Identification of a crystal with a target effective hole mass among crystals of space group P-43m

Which of the 10 crystals of space group P-43m has an effective hole mass of 1.26 mₑ? A result within 0.03 mₑ is accepted, and the effective hole mass is obtained for each candidate separately from PBE calculations in GPAW. The band gap of each candidate is known from earlier calculations and is listed in the table below.

```
candidate   band gap (eV)
Na4Zn4AsP3           0.30
Al4AsP3              1.32
Li4Zn4AsP3           1.06
Y3ZnTlP4             1.03
ZnCd3Se4             0.62
Li4Zn4As3P           0.75
Na3YMgSe4            2.07
KLi4Ag3S4            0.98
NbAg3S4              1.64
GaB3P4               0.34
```

Earlier results for crystals of space group P-43m show that those with a larger band gap mostly have a larger effective hole mass. This is used to guide the choice of the next candidate.

The first candidate is GaB3P4, and its effective hole mass is found to be 0.25 mₑ.

This is too low, so a crystal with a larger band gap is taken next: Na3YMgSe4, whose band gap is 2.07 eV. It gives 1.28 mₑ.

The crystal sought has thus been found, after two runs.